Which of 13 crystals that contain nickel has a density of states at the Fermi level of 0.455 states/eV per atom, to within 0.050 states/eV per atom? To answer this, the density of states at the Fermi level is calculated for one candidate at a time, with PBEsol in VASP. The geometries were not relaxed with the method used here but beforehand with PBE. The candidates, with their known mean atomic mass, are listed in the following table.

```
candidate	structure	mean atomic mass (u)
Mn3CoNi2P3	Amm2	48.23
NiRe2Sn	Ama2	137.46
Co3Ni2Pd5	Cmmm	82.63
Nb2NiWMo4	P4/mmm	101.52
NiPd	R-3m	82.56
Fe3CoNi2P3	Amm2	48.53
Ni6Si2B	P-62m	46.57
NiB	Cmcm	34.75
CoNiSi4	R-3m	38.33
Ti2NiSn	Ama2	68.28
Fe2NiSn	Ama2	72.27
Al2GaNi2Pt	Cmmm	72.69
Hf3CoNi2P3	Amm2	89.41
```

For crystals that contain nickel, previous results indicate that the density of states at the Fermi level is mostly higher where the mean atomic mass is higher. The search makes use of this when choosing the next crystal.

For the first candidate, Fe2NiSn, the density of states at the Fermi level comes out at 0.779 states/eV per atom. Since the value exceeds the target, the next candidate should have a lower mean atomic mass. This is Fe3CoNi2P3, at 48.53 u, which yields 0.849 states/eV per atom. Contrary to the rule of thumb, Fe3CoNi2P3 takes us further from the target. Clearly mean atomic mass is not the only factor, and we continue. As the result lies above the target, the next choice is NiB, with a lower mean atomic mass of 34.75 u. It gives 0.280 states/eV per atom. From the last two results, a straight line suggests a mean atomic mass of about 38.99 u. The remaining candidate closest to this is CoNiSi4 (38.33 u), giving 0.196 states/eV per atom. The result for CoNiSi4 runs against the expected tendency and moves away from the target. Other things besides mean atomic mass must play a part, so the search continues. As the result lies below the target, the next choice is Mn3CoNi2P3, with a higher mean atomic mass of 48.23 u. It gives 0.495 states/eV per atom. This is the crystal that was sought, so the search stops after five runs.